The search covers 14 crystals of four elements. Maximum zone-centre phonon frequency without LO shift is calculated successively with PET-MAD-S 1.6 in UPET 0.3.1 until a value within 30.00 cm⁻¹ of 410.17 cm⁻¹ is found. Each candidate is listed with its known mean atomic mass.

```
candidate            mean atomic mass (u)
Sc2AlIn2N5 (Imm2)                    41.7
ScAl2In3N6 (C2/m)                    44.0
BaCd2AsP (P4mm)                      93.6
MgAu2GeSe4 (I-42m)                  100.8
Mg2Zn2HgSe5 (I-4m2)                  77.5
B4As2PN (R3m)                        29.8
Zr2ZnPbS6 (Pmm2)                     64.7
Zr2TiMoN4 (P2/m)                     47.8
Sr2YTaF12 (C222)                     42.1
LiGaPdH6 (P-31c)                     21.0
ScGaIn4N6 (Cm)                       54.8
TiVSi3Ge (C2)                        42.6
AlGa2Sb2P (P3m1)                     73.5
Y3Sc2AlN6 (Cm)                       39.0
```

For crystals of four elements, earlier results indicate that the maximum zone-centre phonon frequency without LO shift is mostly lower where the mean atomic mass is higher. Candidates are selected accordingly.

First calculated: MgAu2GeSe4, with a maximum zone-centre phonon frequency without LO shift of 276.40 cm⁻¹. The result falls short of the target. The next choice, BaCd2AsP, has a lower mean atomic mass of 93.6 u and gives 269.42 cm⁻¹. With BaCd2AsP, the search moved away from the target, showing that mean atomic mass is not all that counts. Since the value is below the target, Mg2Zn2HgSe5 is chosen for its lower mean atomic mass (77.5 u). Result: 334.47 cm⁻¹. A straight line through the last two results puts the target at a mean atomic mass of about 58.8 u. Of the candidates left, ScGaIn4N6 comes nearest, at 54.8 u, and it gives 622.27 cm⁻¹. Fitting a straight line to the last two points gives a mean atomic mass of about 71.5 u. AlGa2Sb2P, at 73.5 u, is the nearest match left. It yields 349.35 cm⁻¹. Linear estimate from the last two results: mean atomic mass ≈ 69.3 u. Nearest remaining candidate: Zr2ZnPbS6 (64.7 u), result 418.55 cm⁻¹. This crystal fits the search, which ends after six runs.